**Finding the biaxial strain in the (001) plane at which CaF2 (fluorite) reaches a target density**

Using CP2K 2026.2 with PBE+D3(BJ), we search for the biaxial strain in the (001) plane that gives CaF2 (fluorite) a density of 3.27 g/cm³, accepting any result within 0.01 g/cm³ of this value. The setup permits computations at -3, -2, -1 and 0 %, and no further settings are included in the series.

Starting at -1 %, we obtain 3.18 g/cm³.

As the current result is too low and stretching a crystal usually lowers its density, the search continues on the side this indicates, with -2 %. That run gives 3.23 g/cm³.

The linear estimate from the last two runs places the target at roughly -2.8 %, so the next run is made at -3 %, the nearest setting available. It gives 3.28 g/cm³.

That is close enough to the target, so the search stops at this point, having taken three runs.